Calculations with PBE in VASP determine at which biaxial strain in the (10-10) plane the mean nearest-neighbour distance of Cd2Hg2SeS3 (P3m1) reaches 2.587 Å, to within 0.002 Å. The accessible settings are limited to -2, -1, 0, +1 and +2 %.

The search starts at 0 %, which gives 2.597 Å. The current value is too high, and stretching a crystal usually moves its atoms apart. This points to -2 % as the next setting. It gives 2.580 Å. Drawing a straight line through the last two points puts the target near -1.2 %. At -1 %, the nearest available setting, the value is 2.588 Å. The result lies close enough to 2.587 Å, within the tolerance, and the search is complete.